Which of 10 films with (100) faces that contain rhodium has a density of states near the Fermi level of 1.09 states/eV per atom, within 0.03 states/eV per atom? We calculate the density of states near the Fermi level for one candidate at a time, using r2SCAN in the unnamed code. Before we begin, it helps to see what is known. Earlier calculations give the following mean nearest-neighbour distances for the candidates.

| candidate | crystal structure | film | mean nearest-neighbour distance (Å) |
|---|---|---|---|
| LaRhSi3(100) | I4mm | 6.4 Å | 2.5303 |
| YRh2Ge2(100) | I4/mmm | 4.1 Å | 2.4672 |
| Rh2Ru5(100) | C2/m | 8.8 Å | 2.5679 |
| V2CoRhGe2(100) | Pmn2_1 | 3.7 Å | 2.3341 |
| Rh5Ir(100) | – | 13 Å, Rh at the surface | 2.6551 |
| ThRh2Si2(100) | I4/mmm | 4.1 Å | 2.4382 |
| NiRhAs(100) | P4/nmm | 12.4 Å | 2.3501 |
| VRh5Ir3(100) | – | 8 Å, Ir at the surface | 2.5754 |
| ThRhSi3(100) | I4mm | 6.4 Å | 2.5024 |
| VRh8(100) | – | 8 Å, Rh at the surface | 2.5715 |

Among films with (100) faces that contain rhodium, a larger mean nearest-neighbour distance has mostly gone with a higher density of states near the Fermi level in earlier results. This helps us decide which candidate to try.

We start the search with YRh2Ge2(100) and obtain 0.72 states/eV per atom.

The value is below the target. We therefore choose VRh5Ir3(100), which has a larger mean nearest-neighbour distance of 2.5754 Å, and obtain 1.09 states/eV per atom.

We are now within the tolerance, so this is the crystal the search was meant to find.